## Setting the mean nearest-neighbour distance of Sr4Bi3 (I-43d) by varying the shear strain between [110] and [001]

The mean nearest-neighbour distance of Sr4Bi3 (I-43d) depends on the shear strain between [110] and [001]. Runs with PET-OMAD-S in UPET are used to find where it comes to 3.351 Å, within 0.001 Å. Runs can only be done at 0, +1.2, +2.4 and +3.6 %. Nothing in between is available.

At 0 %, the first calculation yields 3.366 Å. With the first run at an extreme setting giving too high a value, there was only one way to go, and +1.2 % was run next, giving 3.362 Å. Joining the last two results by a straight line gives about +4.5 % for the target. At +3.6 %, the nearest setting, the result is 3.351 Å. The target of 3.351 Å is met within the tolerance, and the search finishes after three runs.

Below, the runs discussed above are listed in the sequence in which they were performed.

```
strain (%)  mean nearest-neighbour distance (Å)
0                                         3.366
1.2                                       3.362
3.6                                       3.351
```